Goal: find a crystal among 10 crystals that contain gallium with a band gap of 1.32 eV ± 0.10 eV. Each candidate gets its own RPBE run in GPAW. Structures: relaxed earlier with PBEsol, then used as they were.

Known mean atomic mass for all candidates:

| candidate | mean atomic mass (u) |
|---|---|
| GaInAs2 (R-3m) | 83.6 |
| AlGa2InSe6 (R3) | 75.5 |
| AlGa2Sb2P (P3m1) | 73.5 |
| GaSbAs2 (P-4m2) | 85.3 |
| Ga4SiO8 (C2/m) | 33.5 |
| Ga3As2P (P6_3mc) | 65.0 |
| LaGa2BiO6 (P-3m1) | 58.3 |
| Ga2O3 (Cmcm) | 37.5 |
| Sr2NbGaO6 (Fm-3m) | 43.4 |
| TiAl2GaO6 (R3) | 26.8 |

For crystals that contain gallium, previous results show the band gap is mostly smaller where the mean atomic mass is higher. We use this to pick the next candidate. Candidate 1 is Sr2NbGaO6, with a band gap of 3.44 eV. That's too high, so next is a crystal with a higher mean atomic mass: AlGa2InSe6, at 75.5 u. It gives 0.00 eV. A linear estimate from the two most recent results suggests a mean atomic mass of approximately 63.2 u. The nearest remaining candidate is Ga3As2P, with 65.0 u, which yields 0.94 eV. A straight line through the last two results puts the target at a mean atomic mass of about 60.8 u. Among the remaining candidates, LaGa2BiO6 comes nearest, at 58.3 u. It gives 2.33 eV. Nothing found after four runs. The goal was 1.32 eV, and the results point to a mean atomic mass somewhere between 58.3 u and 65.0 u. No candidate left to try sits in that range. The nearest value came from Ga3As2P, with 0.94 eV.